This search looks among 13 crystals of four elements for one whose mean nearest-neighbour distance is 2.70 Å within 0.04 Å, calculating candidates one by one with MACE-MPA-0 in MACE 0.3.16. The mean atomic mass is already known for every candidate and is listed in the table below.

```
candidate	mean atomic mass (u)
Au3Bi2PS6 (P-3m1)	103
La2GaRuO6 (P4/mmm)	54
NaLuBiI (P4/mmm)	133
Si4GeSnC2 (P3m1)	41
VMnPN (Cc)	38
BaZrNi8Sn2 (Cmmm)	78
Hf2TiNbO8 (Cmm2)	52
La2MgTiO6 (P2_1/c)	45
LaYRu4As4 (C2/m)	93
PdPt3Te5Se3 (R3)	131
Cs4SnPb3Br12 (Im-3m)	112
HfSiSn2O8 (C2/m)	48
HfGeSn2N4 (Cm)	68
```

For crystals of four elements, earlier results indicate that the mean nearest-neighbour distance is mostly larger where the mean atomic mass is higher, and the search made use of this.

The first candidate is BaZrNi8Sn2, whose mean nearest-neighbour distance comes out as 2.55 Å. Since the result lies below the target, we turn to a crystal with a higher mean atomic mass, namely LaYRu4As4 (93 u), which yields 2.60 Å. A linear estimate from the last two results places the target near a mean atomic mass of 123 u, so we take PdPt3Te5Se3, the closest remaining candidate at 131 u, which yields 2.67 Å. This crystal therefore meets the target of 2.70 Å, which completes the search after three runs.